Point defects in crystals that contain oxygen screened by defect formation energy

Question: which of the 12 point defects in crystals that contain oxygen has a defect formation energy of 7.141 eV, within 0.300 eV? The defect formation energy is calculated with r2SCAN in VASP, one candidate at a time.

Outward shift of the neighbours of the candidates, from earlier calculations:

```
candidate  crystal structure                                                    defect  mean outward shift of neighbours (Å)
BaTiB2O6                 R-3                               O vacancy, cell of 29 atoms                                 −0.30
HfWO5                   C2/m        O vacancy (next to 2 Hf and 1 W), cell of 27 atoms                                  0.04
MgZnO2                  R-3m                O vacancy (next to 6 Mg), cell of 31 atoms                                  0.02
MnAl2O4               spinel                              Al vacancy, cell of 27 atoms                                  0.25
YNbO4                   P2_1                              Nb vacancy, cell of 23 atoms                                  0.47
GeSn3O8                 Pmmm                 O vacancy (site 4 of 4), cell of 23 atoms                                 −0.05
Zr3TiO8                 Immm                 O vacancy (site 2 of 3), cell of 35 atoms                                  0.09
ScZnInO4                 R3m                              In vacancy, cell of 27 atoms                                  0.28
CdO                rock salt                               O vacancy, cell of 31 atoms                                 −0.02
ZrTiPb2O6               Pmm2                O vacancy (next to 2 Zr), cell of 29 atoms                                  0.03
LuAl3O6                   R3                Al vacancy (site 2 of 3), cell of 39 atoms                                  0.20
Si3SnO8                 Cmmm  O vacancy (next to 1 O, 2 Si and 1 Sn), cell of 23 atoms                                 −0.21
```

Among point defects in crystals that contain oxygen, a larger outward shift of the neighbours has mostly gone with a higher defect formation energy in earlier results. The choice of candidate follows this trend. Run 1, the In vacancy in ScZnInO4: 9.276 eV. Above the target, so the choice moves to a smaller outward shift of the neighbours. The Al vacancy in LuAl3O6 (0.20 Å) gives 12.343 eV. The result for the Al vacancy in LuAl3O6 moved away from the target, against the rule of thumb. So outward shift of the neighbours is not all that counts. The search continues. Since the last result is too high, the next candidate has a smaller outward shift of the neighbours: the O vacancy in GeSn3O8, at −0.05 Å, giving 4.612 eV. The linear estimate for the outward shift of the neighbours is about 0.03 Å, and of the remaining candidates the O vacancy in ZrTiPb2O6 comes nearest, with 0.03 Å. It gives 5.628 eV. The last two results, joined by a straight line, place the target near an outward shift of the neighbours of 0.15 Å. The O vacancy in Zr3TiO8, with 0.09 Å, comes nearest and gives 6.970 eV. The result matches the target 7.141 eV, so this is the crystal looked for. The search stops after five runs.